A search is made among 11 crystals of three elements for a minimum direct gap of 3.7 eV, within 0.1 eV. One candidate at a time is calculated, with rev-vdW-DF2 in VASP. Relaxation of the structures was done earlier, with PBEsol, a different method.

The candidates, with their known mean atomic mass:

```
candidate,structure,mean atomic mass (u)
NaMgAs,P4/nmm,40.74
ZnPbTe2,R3m,131.94
ZnPbSe2,R3m,107.63
Al4AsP3,Cm,34.47
Sc2GaN3,P-3m1,33.61
Si3Ge3N8,Pm,29.59
Al2GaN3,I4/mmm,27.62
YNbO4,C2/c,40.97
Si2GeN4,P2_1/m,26.40
Ge5SnN8,Pm,42.42
BaMgF4,R-3m,39.60
```

The choice was guided by earlier results for crystals of three elements: where the mean atomic mass is higher, the minimum direct gap is mostly smaller. The search starts with NaMgAs, for which a minimum direct gap of 1.0 eV is obtained. The value lies below the target. A lower mean atomic mass is therefore sought, and Si2GeN4, at 26.40 u, gives 3.8 eV. The target of 3.7 eV is met by this crystal. The search is complete after two runs.